Choosing the pressure that gives NaLiBrCl (R3m) a wanted mean nearest-neighbour distance

At which pressure does the mean nearest-neighbour distance of NaLiBrCl (R3m) come to 2.7257 Å, within 0.0030 Å? This is answered with calculations in VASP, using PBE. Runs can be carried out at 0, 0.5, 1 and 1.5 GPa and at no other settings.

The first run is at 0 GPa. It gives 2.7433 Å. The last value was too high. It is known that pressure usually brings the atoms closer together. We therefore try 1 GPa. With this setting the result is 2.7080 Å. By a linear estimate, the target lies at about 0.50 GPa. We take the nearest available setting, 0.5 GPa. The result is 2.7249 Å. This is within the tolerance of the target. The search stops here.